Runs with r2SCAN in the unnamed plane-wave code are used to find the pressure at which MgZnO2 (C2/m) reaches a minimum direct gap of 3.464 eV. A deviation of up to 0.020 eV is accepted. Calculations are available only at 0, 2.5, 5, 7.5 and 10 GPa.

Run 1 is at 0 GPa and gives 3.157 eV.

A value that is too low came from the first run. That run used a setting at the end of the range. The remaining candidates all lie on one side. 2.5 GPa comes next. The result is 3.241 eV.

The last two runs define a straight line. It meets the target at about 9.1 GPa. The next run is at 10 GPa, the nearest available setting, and gives 3.471 eV.

The target of 3.464 eV is reached within the tolerance. The search ends after three runs.